At what biaxial strain in the (010) plane is the band gap of SiGeSn2O8 (Cmm2) equal to 2.052 eV, within 0.050 eV? We answer with HSE03 runs in the unnamed plane-wave code. Structures: relaxed with PBE before the calculations reported here. The search is restricted to -1.5, 0, +1.5 and +3 %, since no other settings can be run.

The first run, at 0 %, gives 2.728 eV. The value is above the target, but one point gives no direction. A second run at +3 % gives 2.060 eV. This lies within the tolerance, so the search ends after two runs.